Search among crystals that contain phosphorus for a wanted formation energy

Calculations with PBE in VASP were run one candidate at a time to find which of 8 crystals that contain phosphorus had a formation energy of -0.262 eV/atom, within 0.030 eV/atom.

The mean atomic mass of each candidate was already known and is listed below.

| candidate | structure | mean atomic mass (u) |
|---|---|---|
| Ga4In2As5P | Pm | 76.2 |
| MgAuP | P-62m | 84.1 |
| Ga2AsP | P3m1 | 61.3 |
| Pt4Bi5P3 | R3 | 159.8 |
| Ca3Zn2Fe2P4 | C2/m | 44.2 |
| TiMoP2 | Imm2 | 51.4 |
| Y2PTe2O | P-3m1 | 80.0 |
| Al3As2PO12 | C2 | 25.2 |

We used a trend seen in earlier results for crystals that contain phosphorus: a higher mean atomic mass mostly went with a higher formation energy.

The calculation for the first candidate, Ga2AsP, gave -0.364 eV/atom.

The result was below the target, and we moved to a higher mean atomic mass with Ga4In2As5P (76.2 u), which gave -0.302 eV/atom.

A linear estimate based on the last two results gave a mean atomic mass of about 85.8 u. MgAuP, with 84.1 u, came nearest of the candidates left and gave -0.318 eV/atom.

MgAuP did not follow the rule of thumb, and its result ended further from the target. The mean atomic mass therefore did not fully decide the outcome, and we carried on. With the result too low, we chose Pt4Bi5P3, whose mean atomic mass of 159.8 u was higher. Its calculation gave -0.266 eV/atom.

This was the crystal we had been looking for, and the search ended there.